Calculations with PBEsol in VASP determine the biaxial strain in the (10-10) plane that brings the density of Ga2AsP (P3m1) to 4.91 g/cm³ within 0.01 g/cm³. Only the settings -3, -2, -1 and 0 % are available for runs.

At −1 %: 4.85 g/cm³.

The value so far is too low. Since stretching a crystal usually lowers its density, the next setting is −2 %, which gives 4.92 g/cm³.

The search is complete after two runs, as this result lies within tolerance.

Interpolating between runs gives about −1.86 % for exactly 4.91 g/cm³.